Finding a crystal with the required formation energy among crystals of space group C2/m

Problem: which of the 10 crystals of space group C2/m has a formation energy of -0.75 eV/atom, to within 0.10 eV/atom? The formation energy is calculated with SevenNet-l3i5 in SevenNet, one candidate at a time. Each candidate's mean atomic mass is already available and is listed here.

```
candidate  mean atomic mass (u)
Mg2Sn3O5                     48
Nb2O5                        38
Au2PdPt12                   189
Ni2Cu2Ru                     69
PtRu2                       132
Ba2CaB2O6                    39
Hf5S2N5                      86
NbWGe4                       95
Nb8Ag2O21                    42
YSc4AlN6                     32
```

We are guided by earlier results for crystals of space group C2/m: where the mean atomic mass is higher, the formation energy is mostly higher as well. We begin with Nb8Ag2O21, which gives -2.25 eV/atom. The result is too low, so a crystal with a higher mean atomic mass comes next: NbWGe4, with a mean atomic mass of 95 u. It gives -0.07 eV/atom. From the last two results, a straight line places the target at about 78 u in mean atomic mass. We take Hf5S2N5 (86 u) and obtain -1.61 eV/atom. Result: no crystal found. On the evidence so far and the rule behind the search, the mean atomic mass of the crystal sought is expected to lie between 86 u and 95 u. The remaining candidates all fall outside this range. For reference, the closest value was -0.07 eV/atom, obtained for NbWGe4.